This search runs through 10 yttrium-doped crystals one at a time, calculating the change in volume per atom with PBEsol in the unnamed code, until one gives 1.32 % within 0.10 %. Earlier calculations give the distance to the site's neighbours of each candidate:

```
candidate,crystal structure,defect,mean distance to neighbours (Å)
InP,zinc blende,"Y-doped, cell of 32 atoms",2.67
ThSbTe,P4/nmm,"Y-doped, cell of 24 atoms",3.22
SrHfP2,R-3m,"Y-doped, cell of 28 atoms",2.86
La2O3,Ia-3,"Y-doped, cell of 40 atoms",2.31
LaBi2,Cmce,"Y-doped, cell of 24 atoms",3.35
ScN,rock salt,"Y-doped, cell of 54 atoms",2.31
ScTaO4,P2/c,"Y-doped, cell of 24 atoms",2.23
Pt,fcc,"Y-doped, cell of 36 atoms",2.81
Cu2ZnSnSe4,I-4,"Y-doped, cell of 32 atoms",2.70
HfPt3,P6_3/mmc,"Y-doped, cell of 32 atoms",2.85
```

For yttrium-doped crystals, earlier results link a larger distance to the site's neighbours to a smaller change in volume per atom in most cases. Candidates are chosen with this in mind. For Y-doped HfPt3, the first candidate, the change in volume per atom is 0.69 %. The value is too low. The candidate Y-doped InP has a smaller distance to the site's neighbours, 2.67 Å, and its result is 1.29 %. This crystal is the one sought, and the search stops after two runs.